Which of 11 crystals of space group F-43m reaches an elastic constant C12 of 60.7 GPa? A deviation of up to 5.0 GPa is accepted. The candidates are calculated one after the other, using PBEsol in Quantum ESPRESSO. Input data: the volume per atom of each candidate, from earlier calculations.

```
candidate,volume per atom (Å³)
Li2AuSn,16.65
BaSeO4,17.93
TaRuWMo,15.39
Li2PtSb,15.43
AlCu2Ru,12.41
Li2GaAu,14.43
MgZrAlIr,16.32
Mg4SiPbO8,10.78
Si4GePbN8,9.57
BaTaSbO6,13.98
TiSiO4,20.57
```

Guide for the search: earlier results for crystals of space group F-43m. In these, the elastic constant C12 is mostly lower where the volume per atom is larger.

The first calculation is for Si4GePbN8. The result is 185.9 GPa. The last result is too high. A crystal with a larger volume per atom is next. This is Li2AuSn, with a volume per atom of 16.65 Å³. It gives 58.8 GPa. The calculation for Li2AuSn gives 58.8 GPa. The target is met after two runs.